**Controlling the in-plane stress of W2MoN3 (P3m1) with the biaxial strain in the (0001) plane**

The question here is at which biaxial strain in the (0001) plane the in-plane stress of W2MoN3 (P3m1) comes to -9.536 GPa, to within 0.900 GPa. Calculations with AM05 in SIESTA are used to find it. Only the following settings can be computed: -2, -1, +1 and +2 %.

The first run, at +2 %, gives 7.633 GPa.

We know that more stretching needs more tensile stress. With the current value too high, this points to -1 % as the next setting, and the run there gives -4.745 GPa.

Fitting a straight line to the last two points, we expect the target at roughly -2.2 %. The closest available choice, -2 %, yields -9.811 GPa.

That lies close enough to the target of -9.536 GPa, and the search is complete after three runs.

For reference, here are all of these runs again, in the order in which they were made.

| strain (%) | in-plane stress (GPa) |
|---|---|
| 2 | 7.633 |
| -1 | -4.745 |
| -2 | -9.811 |